# Searching crystals that contain titanium for a target formation energy

The task is to find a crystal with a formation energy of -2.911 eV/atom, within 0.100 eV/atom, among 10 crystals that contain titanium. Calculations run one by one with PBE in VASP. For each candidate, the mean nearest-neighbour distance is already known from earlier calculations. The values are:

```json
[
  {"candidate": "TiVSi4", "structure": "F222", "mean nearest-neighbour distance (Å)": 2.5019},
  {"candidate": "Hf2Ti3O10", "structure": "R-3m", "mean nearest-neighbour distance (Å)": 2.0813},
  {"candidate": "Zr2TiWSi8", "structure": "C222", "mean nearest-neighbour distance (Å)": 2.5815},
  {"candidate": "MgTi2O5", "structure": "Cmc2_1", "mean nearest-neighbour distance (Å)": 1.9256},
  {"candidate": "ZrTiTa2Si4", "structure": "Pmm2", "mean nearest-neighbour distance (Å)": 2.6336},
  {"candidate": "TiNiPd2Si4", "structure": "Pm", "mean nearest-neighbour distance (Å)": 2.4491},
  {"candidate": "TiIn2", "structure": "I4/mmm", "mean nearest-neighbour distance (Å)": 2.9706},
  {"candidate": "BaSrTiNbO6", "structure": "F-43m", "mean nearest-neighbour distance (Å)": 2.1874},
  {"candidate": "TiHgN2", "structure": "P3m1", "mean nearest-neighbour distance (Å)": 1.9736},
  {"candidate": "Ti3Ag", "structure": "Imm2", "mean nearest-neighbour distance (Å)": 2.8034}
]
```

For crystals that contain titanium, earlier results link mean nearest-neighbour distance and formation energy. A larger mean nearest-neighbour distance mostly means a higher formation energy. The next candidate is chosen on that basis.

First: Ti3Ag. Result: 0.082 eV/atom.

Too high. So the next pick has a smaller mean nearest-neighbour distance. TiHgN2, with 1.9736 Å, gives -0.220 eV/atom.

The result is above the target. MgTi2O5 has a smaller mean nearest-neighbour distance (1.9256 Å) and is tried next. It gives -3.005 eV/atom.

This is the crystal that was looked for. The search ends here.